### Tuning the lattice parameter a of TiSi2 (Fddd) through the pressure

The question was what pressure brings the lattice parameter a of TiSi2 (Fddd) to 4.7592 Å, give or take 0.0030 Å. I searched for the answer with PBEsol in Quantum ESPRESSO. The settings available to me are 0, 2, 4 and 6 GPa, and nothing in between.

I began with 6 GPa, which gave 4.6977 Å. The last result was too low, and since pressure usually shortens the lattice parameters, 2 GPa was the sensible next setting. That run gave 4.7363 Å. A linear estimate from the two latest runs gives about −0.4 GPa. The nearest available setting is 0 GPa, and there the result was 4.7573 Å. That falls within the tolerance, so I did not need further runs. It took three runs in all.